## Searching crystals of space group C2 for a target band gap

Here the question is which of 16 crystals of space group C2 gives a band gap of 0.993 eV. A deviation of 0.100 eV is allowed. The band gap is calculated candidate by candidate, using r2SCAN in the unnamed code.

The mean nearest-neighbour distance of every candidate is known from earlier calculations. Here they are.

```
candidate      mean nearest-neighbour distance (Å)
Mg2Cd2HgSe5                                 2.5988
Mg2Ge2AsP3                                  2.3956
SiGe2SnO8                                   1.7095
Ge2SnO6                                     1.7648
Mg3ZnTe2Se2                                 2.5665
Si3CO8                                      1.5157
ZrHf2Ti4SnO16                               1.8908
Si3SnO8                                     1.6430
Y2TaNbO8                                    1.9562
Ga2Cu2Se3S                                  2.3366
Al2GaAg3Se6                                 2.4737
Ga6SbAs2P3                                  2.4124
TiSn2O6                                     1.9170
Ta3WSi8                                     2.5221
Ga2Cu2TeS3                                  2.3371
AlGaP2S8                                    2.0838
```

Earlier results cover crystals of space group C2. In them, the band gap is mostly smaller where the mean nearest-neighbour distance is larger. This helps decide which candidate to try. Start with AlGaP2S8. The calculation gives 2.333 eV. Too high. The next candidate needs a larger mean nearest-neighbour distance. That is Ga2Cu2TeS3, at 2.3371 Å. Its result is 0.975 eV. This crystal meets the target of 0.993 eV. The search is complete.